This section looks for the biaxial strain in the (0001) plane that brings the band gap of MoS2 (P6_3/mmc) to 0.752 eV within 0.005 eV. Each run is an LDA calculation in CP2K. The available settings are -3, -2, -1 and 0 %. Nothing in between can be computed.

We start at 0 % and get 0.696 eV. The first run, at the outermost setting, gave a value that is too low. With that, the search can only move in one direction. Next comes −1 %, with a result of 0.725 eV. Drawing a straight line through the last two results, the target lies near −1.9 %. The nearest available setting, −2 %, gives 0.754 eV. This value is close enough to the target, and we stop after three runs.